I search for the strain along [1-100] under uniaxial stress that brings the density of states near the Fermi level of VBiS4 (P-6m2) to 0.625 states/eV per atom ± 0.007 states/eV per atom, calculating with PBE+D3(BJ) in VASP 6.6.1. Runs are available at -2.4, -1.2, 0, +1.2 and +2.4 % and at no other settings.

My first run is at 0 %. It gives 0.689 states/eV per atom. This is too high. A single run does not tell me the direction, so I add a run at -1.2 % and get 0.656 states/eV per atom. Fitting a straight line to the last two runs, I expect the target near -2.3 %. The run at -2.4 %, the nearest option, gives 0.630 states/eV per atom. That is within the tolerance, so the search ends here.